Our question is which of 9 crystals of space group Pmm2 has a longitudinal speed of sound of 4.161 km/s, allowing a tolerance of 0.070 km/s. We calculate the longitudinal speed of sound with LDA in CP2K, one candidate after another. Earlier calculations have already provided the volume per atom for every candidate, as shown in the table below.

```
candidate      volume per atom (Å³)
Zn4TeSe3                       23.1
GaInSbAs                       27.7
AlInAsP                        23.5
Al4SbAsP2                      22.5
Cd4TeSe3                       28.9
Hg4TeSe3                       29.5
AlGaIn2Sb2As2                  27.7
Si4Ge6SnPb                     22.8
SiGe2Pb                        24.6
```

We can let earlier results guide the search. Among crystals of space group Pmm2, those with a larger volume per atom have mostly shown a lower longitudinal speed of sound. Our first choice is Zn4TeSe3. Its longitudinal speed of sound turns out to be 4.350 km/s. The result is too high. Following our rule, we turn to AlInAsP, which has a larger volume per atom of 23.5 Å³, and obtain 5.294 km/s. Contrary to the rule, AlInAsP takes us further from the target. Clearly the volume per atom alone does not decide the outcome, so we carry on. Since the result is too high, the next candidate should have a larger volume per atom. GaInSbAs, at 27.7 Å³, gives 4.114 km/s. With this result we have found the crystal we were after, and no further calculations are needed. In total, the search for 4.161 km/s took three runs.